Finding the share of F replaced by H that gives CaF2 (fluorite) a target extinction coefficient at 193 nm

At which share of F replaced by H does the extinction coefficient at 193 nm of CaF2 (fluorite) reach 0.405, within 0.020? I answer this with PBEsol calculations in GPAW 26.7.0. My calculations cover 0, 37.5, 50, 87.5 and 100 % and nothing else.

The first run, at 87.5 %, gives 0.844.

Too high so far. Since a single run does not fix the direction, I run at 100 % as well and get 0.894.

Since the last step led away from the target, I switch to 50 % on the other side and obtain 0.480.

A linear estimate gives about 41 %. The nearest setting to that is 37.5 %, where the result is 0.418.

It meets the target of 0.405 within the tolerance, so I made no further runs.